The target is a mean nearest-neighbour distance of 2.099 Å for ZrTiN2 (P-6m2), within 0.004 Å. The setting to vary is thickness of a film with (11-20) faces. Each run uses PBE in Quantum ESPRESSO. The settings at which a calculation may be performed are restricted to 4.6, 6.2, 7.7 and 9.2 Å.

The first run is at 4.6 Å. It gives 2.021 Å. An end setting was tried first, and the value was too low. The remaining settings all lie on one side of it. Next comes 7.7 Å, which gives 2.081 Å.

The direction was right. The step was too short. So 9.2 Å is next, and it gives 2.097 Å. This is within the tolerance. The search ends here.